This search runs through 14 films with (100) faces that contain phosphorus one at a time, calculating the minimum direct gap with PBEsol in VASP, until one gives 0.957 eV within 0.060 eV.

Previous calculations provide the following mean nearest-neighbour distance for the candidates.

```
candidate         crystal structure    film  mean nearest-neighbour distance (Å)
AlGa4AsP4(100)                 Imm2   5.8 Å                                2.353
P3N5(100)                      Imm2   5.2 Å                                1.570
Sb2PClO(100)                 P4/nmm   7.8 Å                                2.395
Al5As4P(100)                  I-4m2   4.0 Å                                2.372
Al4InSb4P(100)                  I-4  14.4 Å                                2.570
Al2Ga2InP5(100)               I-4m2   7.8 Å                                2.357
Al3In2P5(100)                  Imm2   6.0 Å                                2.385
Al4GaP5(100)                    I-4   8.6 Å                                2.316
Ga2In3P5(100)                    C2  13.5 Å                                2.422
NbPO5(100)                   P4/nmm  16.1 Å                                1.606
AlIn2SbP2(100)                 Imm2   8.4 Å                                2.493
AlGa2As2P(100)                I-4m2   7.9 Å                                2.389
In3As2P(100)                   Imm2   8.5 Å                                2.560
Al2Ga2P3Cl3(100)                 C2  10.2 Å                                2.345
```

For films with (100) faces that contain phosphorus, earlier results link a larger mean nearest-neighbour distance to a smaller minimum direct gap in most cases. Candidates are chosen with this in mind.

Run 1: Al2Ga2P3Cl3(100), with a minimum direct gap of 1.495 eV.

The value is too high. The candidate Al4InSb4P(100) has a larger mean nearest-neighbour distance, 2.570 Å, and its result is 0.608 eV.

Fitting a straight line to the last two points places the target near a mean nearest-neighbour distance of 2.481 Å. AlIn2SbP2(100), with 2.493 Å, is nearest among those left and yields 1.046 eV.

The last two results define a straight line that reaches the target at a mean nearest-neighbour distance of about 2.509 Å. The next candidate, In3As2P(100) (2.560 Å), gives 0.980 eV.

The crystal meets the criterion, so no further candidate is needed. Total: four runs.